This section looks for the pressure at which the lattice parameter c of Al4Sb3As (Cmmm) comes to 3.517 Å (to within 0.007 Å). The calculations use PET-OMat-S in UPET. A run may be requested at 0, 2, 4 and 6 GPa, but not at any other setting.

Starting at 0 GPa, we obtain 3.614 Å. The value so far is too high. Since pressure usually shortens the lattice parameters, the next setting to try is 2 GPa, which gives 3.548 Å.

The direction was right, but the step fell short, so we continue to 6 GPa. The result is 3.481 Å. Drawing a straight line through the last two results, we expect the target at about 3.9 GPa. The nearest setting we can use is 4 GPa. It gives 3.513 Å. Since this is close enough to 3.517 Å, the search ends at this point.